# Picking a crystal from crystals that contain aluminium by its minimum direct gap

This page records a search among 9 crystals that contain aluminium for a minimum direct gap of 1.03 eV (tolerance 0.06 eV). Calculations were done one by one with RPBE in Elk. Before these calculations, the structures had been relaxed with PBE. For each candidate the mean atomic mass is already known and given here.

```
candidate           mean atomic mass (u)
AlP (wurtzite)                      29.0
Al2InN3 (Immm)                      35.1
AlSb (wurtzite)                     74.4
Al2AsP (P3m1)                       40.0
AlAs (zinc blende)                  51.0
AlInS3 (P6_3/mmc)                   47.6
AlN (wurtzite)                      20.5
GaAlN2 (P-4m2)                      31.2
Y2ScAlN4 (R-3m)                     38.2
```

In earlier results for crystals that contain aluminium, the minimum direct gap is mostly smaller when the mean atomic mass is higher. This trend guides the choice.

For AlN, the first one I calculated, the minimum direct gap is 4.03 eV.

Since the result is above the target, I picked AlSb, with a higher mean atomic mass of 74.4 u. Its result is 1.03 eV.

This is the crystal I was looking for, so the search ends here.